Among 16 germanium-doped crystals, we look for one with a change in volume per atom of 1.336 %, within 0.100 %. Each candidate is calculated in turn with r2SCAN in the unnamed code. The table lists the distance to the site's neighbours of every candidate, taken from earlier calculations.

| candidate | crystal structure | defect | mean distance to neighbours (Å) |
|---|---|---|---|
| AlCuS2 | I-42d | Ge-doped, cell of 32 atoms | 2.415 |
| InP | rock salt | Ge-doped, cell of 32 atoms | 2.840 |
| MoN | P6_3/mmc | Ge-doped, cell of 32 atoms | 2.342 |
| Ga2In5As7 | R3m | Ge-doped, cell of 42 atoms | 2.569 |
| Ta2GaC | P6_3/mmc | Ge-doped, cell of 32 atoms | 2.950 |
| Ga2AsP | Cm | Ge-doped, +2% biaxial strain in the (010) plane, cell of 32 atoms | 2.481 |
| ZnSiP2 | I-42d | Ge-doped, cell of 32 atoms | 2.322 |
| B | R-3m | Ge-doped, cell of 48 atoms | 2.008 |
| AlN | wurtzite | Ge-doped, cell of 48 atoms | 2.269 |
| V2GaC | P6_3/mmc | Ge-doped, cell of 32 atoms | 2.792 |
| Mn2GaCo | F-43m | Ge-doped, cell of 32 atoms | 2.543 |
| Ir | fcc | Ge-doped, cell of 27 atoms | 2.711 |
| Nb2C | CdI2 type | Ge-doped, cell of 27 atoms | 2.404 |
| Ga7InP8 | I-4m2 | Ge-doped, cell of 32 atoms | 2.432 |
| Au | fcc | Ge-doped, cell of 27 atoms | 2.908 |
| TaNb3Al12 | P2/m | Ge-doped, cell of 32 atoms | 2.823 |

For germanium-doped crystals, previous calculations show a trend: as the distance to the site's neighbours rises, the change in volume per atom mostly falls. A larger distance to the site's neighbours therefore suggests a smaller change in volume per atom.

The calculation for Ge-doped Au, the first candidate, gives 0.001 %. The result is below the target. We turn to Ge-doped Ir, whose distance to the site's neighbours is smaller at 2.711 Å, and obtain 0.057 %. This is too low, so a crystal with a smaller distance to the site's neighbours is next: Ge-doped Ga7InP8, with 2.432 Å. It gives 0.788 %. The last two results, joined by a straight line, reach the target at a distance to the site's neighbours of about 2.223 Å. Next comes Ge-doped AlN, the closest left at 2.269 Å, which gives 3.806 %. A straight line through the last two results puts the target at a distance to the site's neighbours of about 2.402 Å. Of the remaining candidates, Ge-doped Nb2C comes nearest, with 2.404 Å, and it gives 3.660 %. To lower the result, we choose Ge-doped AlCuS2, whose distance to the site's neighbours of 2.415 Å is larger. The calculation gives 1.310 %. This crystal is therefore the one sought, and the search ends after six runs.